The following question is considered: which of 11 crystals of four elements has a mean nearest-neighbour distance of 2.4259 Å, within 0.0200 Å? The mean nearest-neighbour distance is obtained with LDA+U in Quantum ESPRESSO, one candidate after another. The mean atomic mass of each candidate is already known and is listed in the table below.

\begin{tabular}{lr}
\hline
candidate & mean atomic mass (u) \\
\hline
Ba2ZrTiO6 (Fm-3m) & 51 \\
ZrHfTi6O16 (Pmmm) & 34 \\
Ga2CuAgSe4 (I-4) & 78 \\
MgZnAl4O8 (F-43m) & 23 \\
Sr2ZrTiO6 (Fm-3m) & 41 \\
KLaTi2O6 (Fm-3m) & 37 \\
Ba2HfTiO6 (Fm-3m) & 60 \\
TaCu3As2I2 (Cmm2) & 97 \\
SrTi2PbO6 (P4/mmm) & 49 \\
KLaTi2O6 (Amm2) & 37 \\
Ba2TiSiO6 (Fm-3m) & 45 \\
\hline
\end{tabular}

Earlier results for crystals of four elements show that those with a higher mean atomic mass mostly have a larger mean nearest-neighbour distance. This is used to guide the choice of candidates.

1. The first candidate is Ba2ZrTiO6, for which a mean nearest-neighbour distance of 2.1574 Å is obtained.
2. To raise the result, a crystal with a higher mean atomic mass is required, and Ga2CuAgSe4, with 78 u, is selected. It gives 2.4136 Å.

This crystal meets the target of 2.4259 Å within the tolerance and is thus the one that was sought. The search required two runs.